At what biaxial strain in the (001) plane is the volume per atom of GaSb (zinc blende) equal to 30.18 Å³, within 0.05 Å³? MACE-MPA-0 calculations in MACE 0.3.16 give the answer. Calculations can be done at 0, +1.5, +3 and +4.5 % and at no other setting.

First run: 0 %, result 29.84 Å³.
The value so far is too low. Since stretching a crystal usually gives it more volume, the next setting is +1.5 %. It gives 30.21 Å³.
This is within the tolerance of the target, so the search ends.